Determination of the pressure at which MoSi2 (I4/mmm) attains a given lattice parameter c

The question to be answered is at which pressure the lattice parameter c of MoSi2 (I4/mmm) reaches 7.786 Å, within 0.007 Å. It is answered by calculations with PBEsol in VASP. The settings at which a calculation may be performed are restricted to 0, 4, 8 and 16 GPa.

At 8 GPa, the calculation yields 7.749 Å.

It is known that pressure usually shortens the lattice parameters. With the current value too low, the setting is therefore moved to 4 GPa, and 7.785 Å is obtained. This is within the tolerance, and the search is ended.